## Which biaxial strain in the (001) plane puts the Drude plasma energy of HfRh3 (Cu3Au type) where we want it

We want the biaxial strain in the (001) plane at which HfRh3 (Cu3Au type) has a Drude plasma energy of 6.177 eV, give or take 0.010 eV. The runs below use PBEsol in VASP. For this one, runs can be done at -3.6, -2.4, -1.2 and 0 % and nowhere in between.

The run at -3.6 % is the starting point, and it yields 6.267 eV.

Too high on the first try, and that try was already at one end of the range. So the remaining candidates all lie on one side, and the next run uses -1.2 %, giving 6.139 eV.

Drawing a straight line through the last two points puts the target near -1.9 %. The closest setting I can use is -2.4 %, and it gives 6.210 eV.

No setting hits the target. The neighbouring settings -2.4 % and -1.2 % give results on either side of 6.177 eV, but neither is within the tolerance. The closer one is -2.4 %, with 6.210 eV. A straight line between the two results reaches 6.177 eV at about -1.8 %.